CuI (zinc blende) and share of I replaced by Cl: a step-by-step search for a wanted mean nearest-neighbour distance

The task is to find the share of I replaced by Cl at which CuI (zinc blende) has a mean nearest-neighbour distance of 2.29 Å, give or take 0.01 Å. We use PET-OMAD-S in UPET and try one setting after another. Only 0, 25, 50, 75 and 100 % are available as settings for the runs, and any answer must be chosen from among them.

At 0 %, the starting point of the search, the result is 2.58 Å. Since the first run sat at the edge of the available settings and its value was too high, all remaining candidates lie on one side. Of these, 25 % comes next, and it gives 2.43 Å. From a linear estimate based on the latest two runs, the target should be reached at about 48 %. We choose 50 % as the nearest setting and obtain 2.39 Å.

The value moved toward the target without reaching it, so we take a further step to 75 %. The result is 2.34 Å. Using a straight line through the last two points, we estimate that the target lies at about 100 %. The run at 100 %, the nearest available setting, yields 2.29 Å. That result is close enough to the target, 2.29 Å, and the search ends after five runs.